I was looking for one among 11 crystals of three elements with an electronic permittivity of 5.413, to within 0.300. Each candidate was calculated in turn in VASP using PBE.

Earlier calculations had given the minimum direct gap for every candidate, listed below.

| candidate | minimum direct gap (eV) |
|---|---|
| TiSnO4 (I-4m2) | 2.634 |
| TiGeO3 (cubic perovskite) | 2.149 |
| LiTaO3 (R-3c) | 3.280 |
| ZrHfO4 (I-4m2) | 4.252 |
| Sr2NCl (R-3m) | 1.940 |
| CuScO2 (P6_3/mmc) | 2.383 |
| BaSrF4 (P4/mmm) | 6.548 |
| Si3GeO8 (C2) | 4.655 |
| Rb2SiF6 (Fm-3m) | 6.985 |
| CsAuSe (Cmcm) | 1.838 |
| ScTlS2 (P6_3/mmc) | 1.670 |

In earlier results for crystals of three elements, the electronic permittivity was mostly lower when the minimum direct gap was larger, which I used to pick the next candidate.

1. My first pick was TiGeO3, with a result of 9.654.
2. Too high, so I moved to a larger minimum direct gap and tried Si3GeO8, whose minimum direct gap is 4.655 eV. The result was 2.369.
3. Joining the last two results with a straight line gave about 3.608 eV for the minimum direct gap needed. I picked LiTaO3 (3.280 eV), the nearest one left, and got 5.417.

That matched the target of 5.413 within the tolerance, which made this crystal the answer.